The question was which of 8 crystals that contain selenium had a volume per atom of 41.472 Å³, within 0.400 Å³. The volume per atom was calculated with MACE-MPA-0 in MACE, one candidate at a time.

For every candidate, the mean atomic mass had been known beforehand. The values are given below.

```
candidate    structure  mean atomic mass (u)
Pb2TeSe           P3m1                 155.2
BaSrFeBiSe6      F-43m                  96.4
Zn3CdSe4           R3m                  78.1
Sc2AlGaSe6          R3                  66.0
FeSe2             Pa-3                  71.3
Zn4PbSeS4          R3m                  67.6
GaNi4CuSe8       F-43m                  71.4
HgPbSeS         P4/mmm                 129.7
```

Earlier results for crystals that contain selenium had shown that those with a higher mean atomic mass mostly had a larger volume per atom, and this guided the choice.

For GaNi4CuSe8, the first candidate, the volume per atom was 19.210 Å³.

This was too low, so a crystal with a higher mean atomic mass was taken next: Pb2TeSe, whose mean atomic mass was 155.2 u. It gave 41.444 Å³.

It was thus the crystal that had been looked for, with a result matching the target of 41.472 Å³.